Locating a crystal with a set electron affinity among films that contain phosphorus

Of 10 films that contain phosphorus, which reaches an electron affinity of 4.12 eV, within 0.05 eV? Calculations with PBE in PySCF 2.15.1 answer this, one candidate at a time. Geometries come from a prior relaxation with PBEsol. Values of the band gap, taken from earlier calculations, are listed for all candidates.

| candidate | crystal structure | film | band gap (eV) |
|---|---|---|---|
| In5As4P(11-20) | R3m | 4.3 Å | 1.6 |
| AlIn4AsP4(11-20) | R3m | 4.1 Å | 1.9 |
| In3As2P(100) | Imm2 | 6.4 Å | 0.5 |
| BaPCl(010) | Cc | 4.7 Å | 1.3 |
| GaP(10-10) | wurtzite | 10.0 Å | 1.5 |
| In2AsP(110) | – | 8 Å, As at the surface | 1.2 |
| AlP(110) | – | 12 Å, P at the surface | 1.3 |
| AlInP2(11-20) | R3m | 6.0 Å | 0.6 |
| InP(110) | zinc blende | 10.4 Å | 1.1 |
| BP(10-10) | wurtzite | 11.0 Å | 0.6 |

The choice is guided by earlier results for films that contain phosphorus: a larger band gap usually comes with a smaller electron affinity.

For In5As4P(11-20), the first candidate, the electron affinity is 3.44 eV. The result lies below the target, so In2AsP(110) is tried next, as its band gap is smaller (1.2 eV). It gives 3.63 eV. The value falls short of the target, so the next candidate has a smaller band gap. AlInP2(11-20), at 0.6 eV, gives 4.96 eV. Drawing a straight line through the two most recent results points to a band gap of roughly 1.0 eV. Among the candidates left, InP(110) lies closest, at 1.1 eV, and its calculation returned 4.10 eV. Result for InP(110): 4.10 eV. This meets the target of 4.12 eV.